**How the share of Hf replaced by Ti sets the mean nearest-neighbour distance of HfN (rock salt)**

In this example, the question is at which share of Hf replaced by Ti the mean nearest-neighbour distance of HfN (rock salt) reaches 2.1693 Å, within 0.0070 Å. To answer it, we run calculations with PET-OMAD-S in UPET. For this question, the allowed settings are 0, 25, 50, 75 and 100 %. A run at any other setting is not possible.

To begin, a run at 50 % yields 2.1819 Å. Since the result is too high and a single run cannot show the direction, we try 100 % next, which gives 2.1014 Å.

Because the target sits between the values at 50 % and 100 %, the next setting is 75 %, which yields 2.1474 Å. At the end we have to accept that no setting fits. The target, 2.1693 Å, falls between the results for the neighbouring settings 50 % and 75 %, and neither is within the tolerance. Closest is 50 %, at 2.1819 Å. If we join the two results with a straight line, it crosses the target at about 59 %.